Among 12 crystals of space group F-43m, the target is a formation energy of -2.46 eV/atom to within 0.10 eV/atom. Calculations use PBEsol in GPAW and treat one candidate at a time. Values of mean nearest-neighbour distance from earlier calculations are available for all candidates and are shown in the following table.

```
candidate	mean nearest-neighbour distance (Å)
SrMgAgN	2.890
Li2AgSn	2.810
Ta4AlTe4Se4	2.554
BaNaCeSbO6	2.206
BaSrHfTiO6	2.155
Au8S	2.594
Zr5SiN8	2.007
AlAgRhRu	2.648
CaMn4ZnSe8	2.533
ZnGaAgPt	2.700
Co2NiSn	2.537
Cd2AgSn	3.026
```

Earlier results for crystals of space group F-43m show that those with a larger mean nearest-neighbour distance mostly have a higher formation energy. This guides the choice of candidates.

1. The first candidate is SrMgAgN, with a formation energy of 0.31 eV/atom.
2. That is too high, so a crystal with a smaller mean nearest-neighbour distance comes next: BaSrHfTiO6, with a mean nearest-neighbour distance of 2.155 Å. It gives -3.29 eV/atom.
3. The last two results, on a straight line, place the target near a mean nearest-neighbour distance of 2.324 Å. We take BaNaCeSbO6, the closest of the rest at 2.206 Å, and obtain -2.45 eV/atom.

This crystal fits the requirement within the tolerance, which completes the search after three runs.